Which of these 9 crystals of four elements has a minimum direct gap of 2.1 eV, within 0.1 eV? We'll check them one by one, using LDA in CP2K. Earlier calculations gave the formation energy for every candidate. The table lists them.

```
candidate,structure,formation energy (eV/atom)
Cd3SiGe2N6,C2/m,-0.11
CsKMgSe2,P-4m2,-0.83
In4TeSeS2,Pm,-0.49
La2TiZnO6,R-3,-3.28
AlGa2BAs4,R3m,-0.15
Al2In2BN5,R3m,-0.72
CdSnH2O4,Pm,-1.54
Mg2ZnCdS4,I-42m,-1.11
Sc2Al2GaN5,Imm2,-1.61
```

We look at earlier results for crystals of four elements. Those with a higher formation energy mostly show a smaller minimum direct gap. So we choose with that in mind. We start with CsKMgSe2. Its minimum direct gap comes out at 1.7 eV. That's below the target. We go for a lower formation energy: Mg2ZnCdS4, with -1.11 eV/atom. Result: 2.1 eV. That is within the tolerance of the target. So we have found it, after two runs.